Finding the biaxial strain in the (0001) plane that gives LaLuO3 (P3m1) a chosen volume per atom

The task is to find the biaxial strain in the (0001) plane at which the volume per atom of LaLuO3 (P3m1) reaches 14.19 Å³, within 0.01 Å³. We answer this with PBEsol calculations in VASP. The available settings are -0.75, 0, +0.75 and +1.5 %. Calculations at any other setting cannot be requested.

We start at 0 % and obtain 14.10 Å³. The next run uses +0.75 %. It was chosen because the value so far is too low and because stretching a crystal usually gives it more volume. The result is 14.19 Å³. This meets the target within the tolerance, and the search is complete after two runs.